A mean nearest-neighbour distance of 2.4546 Å, within 0.0020 Å, is targeted for Co2NiCu (Pmm2) by varying the shear strain between [100] and [001]. All runs were made in MACE 0.3.16 with MACE-MPA-0. It should be kept in mind that calculations are possible at 0, +1.12, +2.25 and +3.38 % and at no other settings.

Starting at 0 %, the result is 2.4896 Å.

+1.12 % was taken next, giving 2.4791 Å. This follows because the first run, made at an extreme setting, was too high, so only settings on one side were left.

From a straight line through the two most recent results, the target should be met near +3.7 %. The run was made at +3.38 %, the nearest possible setting, giving 2.4554 Å.

That lies within the tolerance, and no further runs were needed.

The runs are summarized in the following table, in chronological order.

```
strain (%)  mean nearest-neighbour distance (Å)
0                                        2.4896
1.12                                     2.4791
3.38                                     2.4554
```